The pressure at which VMoS4 (P-6m2) reaches the change in volume per atom I was after

For VMoS4 (P-6m2), I searched for the pressure that sets its change in volume per atom to −3.8 %, within 0.1 %, using rev-vdW-DF2 in VASP. The settings available to me were limited to 0.5, 1, 1.5 and 2 GPa.

The first calculation, at 0.5 GPa, comes out at −1.1 %.
At the edge of the available range, the first setting gives a value above the target. The search is thus restricted to one side. Setting 1 GPa is tried next and yields −2.1 %.
A straight line through the last two runs reaches the target at about 1.85 GPa. The nearest setting available is 2 GPa, and it gives −3.8 %.
That result lies within the tolerance, so three runs were all it took.